Using CP2K 2026.2 with LDA, we search for the biaxial strain in the (010) plane at which the mean nearest-neighbour distance of GeSb2Te3Se (Cm) equals 2.8363 Å, allowing 0.0020 Å. Runs can be performed at -3, -2, -1 and 0 %, but not at any intermediate setting.

We start at -2 %, which gives 2.8522 Å. Because stretching a crystal usually moves its atoms apart, a value that is too high points toward -3 %. That run gives 2.8375 Å. The result falls within the tolerance, and no further runs are needed.